This example searches 10 crystals that contain aluminium for a volume per atom of 11.94 Å³, within 0.60 Å³. Using UPET with PET-OMat-S, we calculate the candidates one by one. For each candidate we already know the mean atomic mass, as the following table shows.

| candidate | mean atomic mass (u) |
|---|---|
| MnAlCo2 (P4_2/mmc) | 50 |
| KBaAl2Au2 (Cm) | 104 |
| AlIn3P4 (P-4m2) | 62 |
| Al2InAs2P (Imm2) | 58 |
| LaAl2Sb2 (P-3m1) | 87 |
| Al4Sb2AsP (Pmm2) | 57 |
| TaAlNiRu (P4mm) | 92 |
| CeAlSn (I4_1md) | 95 |
| Ga3AlN4 (C2/m) | 37 |
| Y3AlIn2N6 (P31m) | 51 |

For crystals that contain aluminium, a higher mean atomic mass has mostly gone together with a larger volume per atom in earlier results. We use this to decide which candidate to try. The first candidate is KBaAl2Au2, with a volume per atom of 26.86 Å³. This is above the target. A lower mean atomic mass should help. Al2InAs2P has a mean atomic mass of 58 u, and its result is 24.40 Å³. This is too high, so a crystal with a lower mean atomic mass comes next: Ga3AlN4, with 37 u. It gives 9.43 Å³. Below the target: a higher mean atomic mass is needed, and MnAlCo2, at 50 u, gives 11.54 Å³. Since the result lies within the tolerance of the target, this is the crystal we were searching for.